I want to find which of 15 crystals of 5 elements has an effective electron mass of 0.516 mₑ, within 0.040 mₑ. I calculate the effective electron mass one candidate at a time with PBE in VASP 6.6.1. From earlier calculations I already have the band gap for every candidate, listed below.

```
candidate	structure	band gap (eV)
ScAlGaInS6	Cm	1.26
Sc2GaInCd2O8	C2/m	1.81
Cs2SnPbI5Cl	Pmmm	1.03
CsKH4SO5	Cm	3.79
Zn3CdTe2SeS	Cm	0.66
Y2AlGa3In2N8	Pm	0.92
MgCd5Te3Se2S	Cm	0.53
Li2Al2SiGe3O12	P1	3.61
HfSiGePbO8	P2	1.17
CaMgWMoO8	I-4	3.13
CsCuH4SO5	Cm	2.43
Ba3Zn3As2TeO14	P321	2.35
MgZn3Cd2Hg2Se8	Cm	0.42
Al3Ga2SbAs2P2	Cm	0.79
Li4Zr2SiGeO10	P-4m2	4.37
```

The choice is guided by earlier results for crystals of 5 elements, where a larger band gap has mostly come with a larger effective electron mass. For Al3Ga2SbAs2P2, the first candidate, I get 0.107 mₑ. The value falls short, so the next candidate is Sc2GaInCd2O8, with the larger band gap of 1.81 eV. I get 0.255 mₑ. Drawing a straight line through the two most recent results, the target corresponds to a band gap of roughly 3.61 eV. Of the candidates left, Li2Al2SiGe3O12 (3.61 eV) is nearest, and its result is 0.445 mₑ. The last two results define a straight line that reaches the target at a band gap of about 4.28 eV. Of the candidates not yet calculated, Li4Zr2SiGeO10 (4.37 eV) is closest, and its result is 1.066 mₑ. Going by a straight line through the last two results, the target lies near a band gap of 3.70 eV. The closest remaining candidate is CsKH4SO5, at 3.79 eV, which gives 1.058 mₑ. I made five runs in total and stop here. The band gap of the wanted crystal should lie between 3.61 eV and 3.79 eV, according to the results and the guiding rule, yet no candidate left to try falls between those values. The closest I came was 0.445 mₑ, for Li2Al2SiGe3O12.